Search over biaxial strain in the (0001) plane for a set volume per atom of Ti3SiC2 (P6_3/mmc)

Target: a volume per atom of 11.80 Å³ for Ti3SiC2 (P6_3/mmc), within 0.05 Å³. To get there, the biaxial strain in the (0001) plane is changed and each run is calculated in VASP with PBE. We can set up runs at -3, -1.5, 0, +1.5 and +3 % and at no other setting.

At 0 % the result is 12.09 Å³.

So far the value is too high. Known from physics: stretching a crystal usually gives it more volume. Next run uses -3 % and gives 11.57 Å³.

The last two runs, joined by a straight line, put the target near -1.7 %. Next is -1.5 %, the nearest available, with 11.82 Å³.

That is within the tolerance of the target, so the search stops here.